Finding the biaxial strain in the (001) plane that gives ZrTi3O8 (P1) a chosen in-plane stress

The aim was to find the biaxial strain in the (001) plane that brings the in-plane stress of ZrTi3O8 (P1) to 1.10 GPa, within 0.20 GPa. I calculated it with PBE in VASP 6.6.1. I can only run the calculation at the following settings: -1, -0.5, +0.5 and +1 %.

I started at -0.5 %, which gives -1.02 GPa. So far the value is too low. Since more stretching needs more tensile stress, I moved to +1 %, which gives 1.96 GPa. Taking the last two runs and joining them by a straight line gives about +0.57 % for the target. Running +0.5 %, the closest available, gives 1.01 GPa. This is within the tolerance, so I ended the search here.